The target is a maximum atomic spin moment of 2.236 μB for Li2VCrO4 (C2/m), with a tolerance of 0.005 μB. We vary the strain along [001] under uniaxial stress and compute each setting with PBE in Quantum ESPRESSO. We restrict the calculations to the settings -3, -1.5, 0, +1.5 and +3 %, since the setup admits no others.

Starting at 0 %, we find 2.261 μB.
We are above the target and do not yet know the direction, so we probe -3 %. The result is 2.208 μB.
A straight line through the two latest runs points to about -1.4 %. The closest available setting, -1.5 %, returns 2.237 μB.
This is close enough to the target of 2.236 μB, and the protocol ends after three runs.